Target for VWSe3S (P3m1): mean nearest-neighbour distance of 2.480 Å, tolerance 0.001 Å. The setting varied is biaxial strain in the (0001) plane. Calculations use PBE+D3(BJ) in GPAW 26.7.0. Runs are possible only at 0, +1, +2 and +3 %.

The first calculation, at 0 %, returns 2.464 Å.

As stretching a crystal usually moves its atoms apart, a value that is too low calls for a step toward +2 %. That run gives 2.479 Å.

This is within tolerance of the target, so the search ends.